Density of TaW7 (P2/m) as a function of strain along [001] under uniaxial stress

Calculations with PET-OMat-S in UPET are used to find the strain along [001] under uniaxial stress at which TaW7 (P2/m) attains a density of 18.709 g/cm³, to within 0.008 g/cm³. Calculations are available only at the settings -2.25, -1.5, -0.75 and 0 %.

The search begins at −0.75 %, where the result is 18.656 g/cm³. It is known that stretching a crystal usually lowers its density. As the result so far is too low, the search moves to −2.25 %, where the value is 18.762 g/cm³. A straight line through the last two runs reaches the target at about −1.50 %. The nearest available setting is −1.5 %, which gives 18.709 g/cm³. This value lies within the tolerance of the target, so the search stops here.